**Worked example: the biaxial strain in the (010) plane at which Li4BrCl3 (C2/m) reaches a given band gap**

Here the biaxial strain in the (010) plane is varied until the band gap of Li4BrCl3 (C2/m) lies within 0.020 eV of 6.619 eV. Every run uses r2SCAN and the program VASP. All geometries were taken from earlier relaxations with PBEsol. The calculations can be carried out only at the following settings: -2.4, -1.2, 0, +1.2 and +2.4 %.

At 0 % the calculation gives 6.542 eV. The value is below the target. One run alone does not show the direction to move in, so we try −2.4 % next and obtain 6.737 eV. From a linear estimate, about −0.9 % should hit the target. The closest available setting is −1.2 %, and its result is 6.665 eV. The neighbouring settings −1.2 % and 0 % give results on either side of the target of 6.619 eV, and neither is within the tolerance. Of the two, −1.2 % comes closer, with 6.665 eV. If the result varied linearly between them, the target would be reached at about −0.8 %.